Target: a band gap of 1.827 eV, within 0.100 eV, among 8 crystals that contain hafnium. Candidates are calculated one at a time with r2SCAN in GPAW.

Candidates, with mean atomic mass as already known:

```
candidate	structure	mean atomic mass (u)
HfAl2	P6_3/mmc	77.48
Hf3Ta3C2N	P3	124.04
HfTa3O8	C2/m	70.78
HfGe3O8	Cmmm	43.70
HfTiO4	P2_12_12	48.39
HfTi3Se8	C2/m	79.49
Hf3Ge3N8	Pm	61.82
KBaHfNbO6	F-43m	54.38
```

Among crystals that contain hafnium, a higher mean atomic mass mostly goes with a smaller band gap, according to earlier results. The search uses this. HfGe3O8 is calculated first: 2.572 eV. Above target. KBaHfNbO6, whose mean atomic mass is higher at 54.38 u, gives 2.886 eV. The value for KBaHfNbO6 departs from the target, against expectation from mean atomic mass. Other factors matter. The search continues. A candidate with a higher mean atomic mass should bring the value down. The next one is HfAl2, whose mean atomic mass is 77.48 u, and it gives 0.000 eV. A straight line through the last two results puts the target at a mean atomic mass of about 62.86 u. Nearest among those left: Hf3Ge3N8 (61.82 u), giving 1.766 eV. This crystal matches the target of 1.827 eV. The search ends after four runs.